To determine at which biaxial strain in the (0001) plane the volume per atom of Hf2TeSeS2 (P3m1) comes to 24.68 Å³ (within 0.06 Å³), we performed a series of rev-vdW-DF2 calculations with CP2K. Runs can be carried out only at -1.2, 0, +1.2 and +2.4 %, with no intermediate settings.

Starting at +1.2 %, we obtain 25.13 Å³. With the current value too high, the choice of the next setting follows from the fact that stretching a crystal usually gives it more volume. Accordingly, 0 % is calculated next and yields 24.71 Å³. The run at 0 % gives 24.71 Å³ and thus meets the target, which completes the search after two runs.